**Screening crystals of the CsCl type by Drude plasma energy**

The aim is to find, among 8 crystals of the CsCl type, one with a Drude plasma energy of 8.435 eV, within 0.100 eV. Candidates are calculated one by one with vdW-DF-cx in VASP 6.6.1. From earlier calculations, the candidates have the following volumes per atom:

| candidate | volume per atom (Å³) |
|---|---|
| GaRu | 13.42 |
| TiMo | 15.32 |
| AlCo | 11.32 |
| AlRh | 13.24 |
| NbMo | 16.48 |
| TaMo | 16.41 |
| AlRu | 13.27 |
| RuSi | 12.44 |

For crystals of the CsCl type, earlier results show volume per atom and Drude plasma energy mostly rising together. A larger volume per atom therefore points to a higher Drude plasma energy.

Candidate one is AlCo, at 4.017 eV. Too low, so the search moves to a larger volume per atom and takes TaMo (16.41 Å³), which yields 8.136 eV. Below the target. Next is NbMo, whose volume per atom is larger at 16.48 Å³, giving 8.429 eV. The search ends here. This crystal meets the target of 8.435 eV.